### Matching a wanted effective electron mass within crystals of space group Cm

Which of these 13 crystals of space group Cm comes to an effective electron mass of 0.12 mₑ, within 0.02 mₑ? Each is calculated in turn with LDA using VASP.

The table lists the band gap of every candidate, taken from earlier calculations.

| candidate | band gap (eV) |
|---|---|
| AlIn3N4 | 0.49 |
| Mg7Te5SeS | 2.02 |
| Ga2Cd3GeO8 | 0.53 |
| ScGa2PO7 | 4.06 |
| Zn2HgSeS2 | 0.70 |
| Mg2ZnSeS2 | 2.38 |
| Mg3Pb5Te6Se2 | 0.55 |
| Zn4TeSe3 | 0.82 |
| ScAlN2 | 1.17 |
| Al3GaSbAs3 | 0.84 |
| AlGaInAs3 | 0.58 |
| ZnPb2SeS2 | 0.54 |
| Cs2Hg2Sb2SeS5 | 1.06 |

For crystals of space group Cm, previous calculations show a trend: the band gap and the effective electron mass mostly rise together. A larger band gap therefore suggests a larger effective electron mass.

We begin with Mg3Pb5Te6Se2. Its effective electron mass comes out as 0.25 mₑ. Too high. The next candidate should have a smaller band gap, so we take Ga2Cd3GeO8 (0.53 eV). Its result is 0.19 mₑ. The result is above the target. We turn to AlIn3N4, whose band gap is smaller at 0.49 eV, and obtain 0.08 mₑ. No crystal meeting the condition was found in three runs. Taken together with the guiding rule, the results narrow the wanted band gap to the interval between 0.49 eV and 0.53 eV. The untried candidates all lie outside it, so the search ends. The closest value obtained was 0.08 mₑ, for AlIn3N4.